The question is at which strain along [0001] under uniaxial stress the mean nearest-neighbour distance of Si3N4 (P31c) equals 1.7307 Å, to within 0.0007 Å. It is answered by PBE calculations carried out in VASP. Runs are available only at the following settings: -2.4, -1.2, 0, +1.2 and +2.4 %.

Starting at 0 %, the result is 1.7393 Å. As stretching a crystal usually moves its atoms apart, a value that is too high indicates on which side to continue. The next run uses -2.4 % and yields 1.7304 Å. This value lies within the tolerance around the target of 1.7307 Å, so the search stops here. Interpolating between the calculated points, 1.7307 Å corresponds to a setting of about -2.32 %.